Problem: which of the 13 crystals of four elements has an effective electron mass of 0.9 mₑ, to within 0.1 mₑ? The effective electron mass is calculated with mBJ in VASP, one candidate at a time. The crystal structures had previously been relaxed with PBE. The following table lists the band gap for each candidate, taken from earlier calculations.

| candidate | structure | band gap (eV) |
|---|---|---|
| GaInBN3 | P3m1 | 1.56 |
| AgHgAsS3 | Cc | 1.78 |
| CsTlPb2F6 | R3 | 4.90 |
| Ga4SbAs2P | Pm | 0.55 |
| ScGa2InO6 | R3 | 4.48 |
| Na2CaIN | P4/mmm | 1.35 |
| LaYMgO4 | I4mm | 4.15 |
| SnPbTeS | R3m | 0.67 |
| LiZr2SbO6 | P4/mmm | 2.55 |
| RbLi6BiO6 | R-3m | 2.51 |
| AlGa2SbP2 | P3m1 | 0.48 |
| AlGaBN3 | P3m1 | 4.08 |
| Hf2Si3GeN8 | Pm | 3.18 |

We are guided by earlier results for crystals of four elements: where the band gap is larger, the effective electron mass is mostly larger as well. The first candidate is LiZr2SbO6. Its effective electron mass comes out at 0.7 mₑ. Too low, so Hf2Si3GeN8 is tried next, with its larger band gap of 3.18 eV. Result: 0.8 mₑ. That matches the target within the tolerance, and the search is complete after two runs.